We determine at what thickness of a film with (11-20) faces the electron affinity of MgCd3Te2S2 (R3m) comes to 4.091 eV within a tolerance of 0.030 eV. The calculations are carried out with PBEsol in Quantum ESPRESSO. Only the settings 4.3, 6.5, 8.7 and 10.8 Å are admissible in the runs, which means that the search proceeds over these values alone.

A first calculation at 10.8 Å gives a value of 4.160 eV.

With the first run placed at the outermost setting and its result above the target, every remaining candidate lies on one side. The next step is 6.5 Å, and it gives 3.904 eV.

The target is enclosed by the values at 6.5 Å and 10.8 Å. A run at the intermediate setting 8.7 Å gives 4.078 eV.

This lies within the tolerance around the target of 4.091 eV, so the search ends here after three runs.